This search covers 12 films that contain cadmium. The aim is a surface energy of 0.433 J/m², with a tolerance of 0.020 J/m², and the surface energy is computed with PET-OMAD-S+D3(BJ) in UPET for one candidate at a time. The table below lists the mean nearest-neighbour distance of each candidate, taken from earlier calculations.

| candidate | crystal structure | film | mean nearest-neighbour distance (Å) |
|---|---|---|---|
| ZnCdF4(010) | Cmmm | 14.0 Å | 2.06 |
| Zn4CdS5(11-20) | R3m | 5.8 Å | 2.28 |
| CdPbTeSe(11-20) | P3m1 | 11.6 Å | 2.71 |
| Mg4CdS5(100) | I-4m2 | 6.0 Å | 2.39 |
| ZnCdSe2(010) | Cm | 10.3 Å | 2.45 |
| CdSnO3(11-20) | R-3 | 5.5 Å | 2.05 |
| MgCdTe2(110) | I-42d | 11.4 Å | 2.74 |
| ZnBeCdSe3(11-20) | P3m1 | 5.9 Å | 2.32 |
| Cd2TeSe(11-20) | P3m1 | 4.4 Å | 2.61 |
| Cd5SeS4(11-20) | R3m | 4.2 Å | 2.45 |
| CdTe(110) | zinc blende | 13.8 Å | 2.75 |
| Cd2PI(11-20) | P3m1 | 10.9 Å | 2.55 |

Within films that contain cadmium, earlier results link a larger mean nearest-neighbour distance to a lower surface energy in most cases. This relation shapes the choice of candidates.

1. The first candidate is Zn4CdS5(11-20), and its surface energy comes out as 0.734 J/m².
2. Too high. We therefore moved to a larger mean nearest-neighbour distance and took Cd2PI(11-20), with 2.55 Å. It yields 0.468 J/m².
3. Drawing a straight line through the last two results, we expect the target at a mean nearest-neighbour distance of roughly 2.59 Å. Cd2TeSe(11-20), with 2.61 Å, is the nearest remaining candidate and gives 0.429 J/m².

This crystal meets the target within the tolerance, so no further candidates were needed after three runs.